The question was what biaxial strain in the (010) plane brings the minimum direct gap of MgZnSeS (Pmm2) to 1.855 eV, give or take 0.010 eV. I searched for the answer with PBEsol in Quantum ESPRESSO 7.5. I can't choose the setting freely. The runs can be done at 0, +0.8, +1.6 and +2.4 % and at no other values.

I started at +0.8 % and got 1.960 eV.

The value was above the target. Since a single run doesn't show the direction, I made a second one at +2.4 %, which gave 1.753 eV.

A straight line through the last two runs reaches the target at about +1.61 %. The nearest setting I could use was +1.6 %, and it gave 1.861 eV.

This is close enough to 1.855 eV, and the search ended with that run.